## Finding the right biaxial strain in the (001) plane for the volume per atom of Zn3CdTe2Se2 (Pm)

We looked for the biaxial strain in the (001) plane that brings the volume per atom of Zn3CdTe2Se2 (Pm) to 26.126 Å³, with a tolerance of 0.080 Å³, using r2SCAN in VASP 6.6.1. The calculations could be done at -2.4, -1.2, 0, +1.2 and +2.4 % only.

At +2.4 %, the result is 27.797 Å³. Since stretching a crystal usually gives it more volume and our value was too high, it made sense to try 0 % next. That run gave 26.945 Å³. Drawing a straight line through the last two results puts the target near −2.3 %, so we ran the closest available setting, −2.4 %, and got 26.177 Å³. This is close enough to 26.126 Å³, and we are done after three runs.

All of the runs described so far are summarised in the table below, in the order in which they were made.

| strain (%) | volume per atom (Å³) |
|---|---|
| 2.4 | 27.797 |
| 0 | 26.945 |
| −2.4 | 26.177 |